We are looking for a crystal among 8 crystals that contain sodium whose effective electron mass is 0.44 mₑ to within 0.02 mₑ. The effective electron mass is calculated for one candidate after another, using PBEsol in VASP 6.6.1. Before starting, it helps to look at the band gap of the candidates, which earlier calculations have already provided.

| candidate | structure | band gap (eV) |
|---|---|---|
| NaPF4 | Cmcm | 3.747 |
| NaAsBrN | R3m | 1.063 |
| Na2HCl | P4/mmm | 3.225 |
| Na3Li2F5 | R-3m | 6.805 |
| NaGaTeS | R3m | 0.854 |
| Na2Li2SeS | R3m | 2.602 |
| NaIn2AgSe4 | Pc | 0.371 |
| Na2ZnSnO4 | P-1 | 1.873 |

Among crystals that contain sodium, earlier results show that the effective electron mass is mostly larger when the band gap is larger. This guided which candidate we tried.

We start with NaIn2AgSe4. Its effective electron mass is 0.07 mₑ.

That is too low. The next candidate should have a larger band gap, so we choose Na2ZnSnO4, with 1.873 eV, and obtain 0.29 mₑ.

A linear estimate from the last two results points to a band gap of roughly 2.897 eV. Among the crystals not yet calculated, Na2Li2SeS is nearest at 2.602 eV, and we obtain 0.29 mₑ.

That lies below the target, so we move to Na2HCl, which has a larger band gap of 3.225 eV. The calculation gives 0.43 mₑ.

This crystal is therefore the one we set out to find, with 0.44 mₑ as the target, and no further candidates needed checking.